The target is a film height of 3.238 Å for WSe2 (single layer), with a tolerance of 0.004 Å. The setting varied is biaxial strain in its plane, and each point is calculated with GFN1-xTB in tblite. Runs are restricted to 0, +1, +2 and +4 %, with no intermediate settings possible.

The first run, at +1 %, gives 3.298 Å. The value is above the target. To see the direction of change, the next run is at +4 %, which gives 3.237 Å. The tolerance is met, and the search concludes. The interpolated setting for exactly 3.238 Å is about +3.95 %.